### Finding the thickness of a film with (001) faces that gives WSi2 (I4/mmm) a target mean nearest-neighbour distance

The task is to find the thickness of a film with (001) faces that gives WSi2 (I4/mmm) a mean nearest-neighbour distance of 2.567 Å, to within 0.002 Å. The runs use PBEsol in VASP 6.6.1. Calculations are available only at the following settings: 3.9, 7.8, 11.7 and 15.6 Å.

At 7.8 Å, the result is 2.547 Å. This is too low, and one run does not show which way to go. A second run at 11.7 Å gives 2.558 Å. The last step went the right way but not far enough, so 15.6 Å comes next. It gives 2.566 Å. This lies within the tolerance of the target, so the search ends after three runs.